Band gap of GaAlAs2 (R3m) as a function of thickness of a film with (11-20) faces

r2SCAN calculations in the unnamed plane-wave code locate the thickness of a film with (11-20) faces that gives GaAlAs2 (R3m) a band gap of 1.213 eV, within 0.040 eV. Before these runs, PBEsol relaxes each crystal structure. The setup permits calculations at 6, 10, 14 and 18 Å and at no other settings.

The first run, at 10 Å, gives 1.040 eV. Too low. Since one point does not fix the direction, a second run at 14 Å follows and yields 1.086 eV. The step helps but does not reach the target. The next run, at 18 Å, gives 1.192 eV. The result lies within the tolerance, which ends the search after three runs.